To identify a crystal with an ionisation energy of 2.97 eV (tolerance 0.10 eV) among 12 films that contain nitrogen, candidates were calculated sequentially with PBE in SIESTA.

Values of band gap for each candidate, from earlier calculations, are listed below.

<table>
<tr><th>candidate</th><th>crystal structure</th><th>film</th><th>band gap (eV)</th></tr>
<tr><td>Al2Ga2PN3(110)</td><td>Fmm2</td><td>7.2 Å</td><td>0.51</td></tr>
<tr><td>LuSc2N3(010)</td><td>Immm</td><td>4.6 Å</td><td>0.42</td></tr>
<tr><td>GaN(10-10)</td><td>wurtzite</td><td>11.0 Å</td><td>1.48</td></tr>
<tr><td>La2Si3N4O3(100)</td><td>P-42_1m</td><td>7.8 Å</td><td>1.81</td></tr>
<tr><td>GaInN2(11-20)</td><td>–</td><td>7 Å, Ga at the surface</td><td>0.99</td></tr>
<tr><td>Sc5InN6(100)</td><td>C2/m</td><td>9.6 Å</td><td>0.62</td></tr>
<tr><td>Al5GaN6(10-10)</td><td>P31m</td><td>9.4 Å</td><td>2.83</td></tr>
<tr><td>Y2ScInN4(100)</td><td>I-4m2</td><td>12.0 Å</td><td>1.15</td></tr>
<tr><td>ZrSiN2O(010)</td><td>Cc</td><td>11.5 Å</td><td>2.53</td></tr>
<tr><td>Sc2AlN3(10-10)</td><td>P-3m1</td><td>10.8 Å</td><td>0.91</td></tr>
<tr><td>Y2ScBiN4(11-20)</td><td>–</td><td>8 Å, Bi at the surface</td><td>1.42</td></tr>
<tr><td>Ga2PN(11-20)</td><td>R3m</td><td>7.1 Å</td><td>0.97</td></tr>
</table>

The selection uses a trend from earlier results for films that contain nitrogen: where the band gap is larger, the ionisation energy is mostly higher.

The search starts with Al2Ga2PN3(110), which gives 4.23 eV. Too high. Moving to a smaller band gap, the next run is LuSc2N3(010) (band gap 0.42 eV), with a result of 2.94 eV. The result matches the target, which identifies this crystal as the one sought and ends the search.